The question for ZrTiPb2O6 (P4/mmm) is at which pressure its density reaches 8.211 g/cm³, within 0.030 g/cm³. I am answering it with SevenNet-l3i5 calculations in SevenNet 0.13.0. I can only run calculations at the following settings: 0, 3, 6, 9 and 12 GPa.

My first calculation was at 12 GPa. The result is 8.349 g/cm³. The value so far was too high. Since pressure raises the density, I moved to 9 GPa, on the side this points to, and obtained 8.226 g/cm³. That is close enough to the target of 8.211 g/cm³, and the search ends here.